The lattice parameter c of CaZrS3 (Pnma) as a function of share of Zr replaced by Hf, with a search for a target value

Here I determine, with PBEsol calculations in the unnamed plane-wave code, the share of Zr replaced by Hf at which CaZrS3 (Pnma) has a lattice parameter c of 13.8067 Å within 0.0070 Å. Runs were possible only at 0, 25, 50, 75 and 100 %, so the answer is limited to these settings.

I start at 25 %, which gives 13.8409 Å.

As the value is too high and one run leaves the direction open, my second run is at 50 %, with 13.8114 Å. This is within the tolerance, so I stopped after two runs.